For HfSiGe2O8 (Pm), the aim is an in-plane stress of -5.8 GPa, within 0.6 GPa. The biaxial strain in the (001) plane is varied, and each setting is calculated with PBEsol in the unnamed plane-wave code. No settings other than -1.6, -0.8, +0.8 and +1.6 % can be run.

A first run at -0.8 % gives -3.0 GPa. So far the value is too high. The relevant fact is that more stretching needs more tensile stress. Accordingly, -1.6 % is tried next. Its result is -6.0 GPa. With this value the target is reached within the tolerance. The search is complete. By interpolating between the runs, a value of precisely -5.8 GPa is expected near -1.547 %.